### Screening crystals that contain germanium for a target estimated Vickers hardness

To identify which of 12 crystals that contain germanium has an estimated Vickers hardness of 3.6 GPa, within 0.5 GPa, candidates are calculated singly with PET-OMAD-S in UPET. The table lists the volume per atom of the candidates, as obtained in earlier calculations.

\begin{tabular}{lrr}
\hline
candidate & structure & volume per atom (Å³) \\
\hline
GeSn4C3 & P-43m & 18.721 \\
Si7Ge & P-43m & 20.316 \\
Si8GeC7 & Pm & 11.388 \\
GeSn6C5 & Pmm2 & 17.549 \\
GeSn & P2\_1 & 24.889 \\
Si5GeSnC5 & R3 & 12.602 \\
SiGe7 & P3m1 & 22.364 \\
Si10GeC & Cm & 18.424 \\
GeSn5N8 & F-43m & 12.636 \\
Ge5Sn & I-4m2 & 24.666 \\
Ge7Sn3C2 & Cm & 21.154 \\
Si3Ge3N8 & P3 & 11.445 \\
\hline
\end{tabular}

Earlier results for crystals that contain germanium show that a larger volume per atom mostly comes with a lower estimated Vickers hardness. This trend guides the choice of candidates.

The search starts with Si3Ge3N8, which gives 16.1 GPa. With the result too high, the search turns to a larger volume per atom. SiGe7, with 22.364 Å³, gives 6.3 GPa. This is above the target, so the next candidate has a larger volume per atom: Ge5Sn, with a volume per atom of 24.666 Å³. It gives 4.7 GPa. Since the value exceeds the target, a crystal with a larger volume per atom is chosen next. This is GeSn, at 24.889 Å³, which gives 3.7 GPa. This matches the target within the tolerance, so this crystal is the one sought.